Of 11 crystals of space group P3m1, the one whose longitudinal speed of sound equals 5.23 km/s to within 0.10 km/s is to be identified. Calculations are done singly, with MACE-MPA-0 using MACE 0.3.16.

The candidates and their known values of the mean atomic mass are listed below.

| candidate | mean atomic mass (u) |
|---|---|
| BeCdSeS | 58.11 |
| AlB3P2N2 | 18.67 |
| CoNiRuSi6 | 43.02 |
| Si3Sn | 50.74 |
| NdYO3 | 56.23 |
| TiNb4CN4 | 48.75 |
| AlB2AsP2 | 30.91 |
| La5YO9 | 61.83 |
| Ga3SbP2 | 65.48 |
| AlGaIn2Sb4 | 101.67 |
| TaSi2C3 | 45.53 |

Among crystals of space group P3m1, a higher mean atomic mass has in earlier results mostly gone with a lower longitudinal speed of sound, and the selection is made accordingly.

For BeCdSeS, the first candidate, the calculation gave 4.43 km/s. Too low. Following the rule of thumb, TiNb4CN4 was chosen next for its lower mean atomic mass of 48.75 u, and it gave 8.11 km/s. A linear estimate from the last two results placed the target at a mean atomic mass of about 56.08 u. The nearest candidate left was NdYO3 (56.23 u), which gave 5.22 km/s. This identifies the crystal in question, and no further candidates were examined.